We search 14 crystals that contain aluminium for one with a band gap of 1.6 eV, within 0.1 eV, and calculate the band gap with r2SCAN+D3(BJ) in GPAW for one candidate at a time. All structures have already been relaxed with r2SCAN, and we use them as they are. The table below lists the mean atomic mass of each candidate, which is already known.

| candidate | structure | mean atomic mass (u) |
|---|---|---|
| Al3GaSb2As2 | Amm2 | 68.00 |
| AlBSb2 | P-4m2 | 70.33 |
| Ga3AlAs4 | P3m1 | 66.98 |
| GaAlAs2 | P-3m1 | 61.64 |
| Mg3Al2N4 | C2/c | 20.32 |
| AlIn5As4P2 | Pmm2 | 80.23 |
| Al3GaSb3As | Amm2 | 73.86 |
| AlAs | P4_2/mnm | 50.95 |
| AlGaIn2N4 | Cm | 47.80 |
| AlGa2P3 | P3m1 | 43.23 |
| AlGa2In2As3P2 | Cm | 68.28 |
| Al2SeS2 | Imm2 | 39.41 |
| AlIn3SbP3 | Amm2 | 73.27 |
| AlInAsP | Cm | 61.92 |

Earlier results for crystals that contain aluminium show that those with a higher mean atomic mass mostly have a smaller band gap, and this guides the choice.

First we calculate AlIn5As4P2 and obtain 0.7 eV. We are below the target and move to a lower mean atomic mass: AlInAsP, at 61.92 u, yields 1.6 eV. This crystal is the one the search looks for, so it ends here.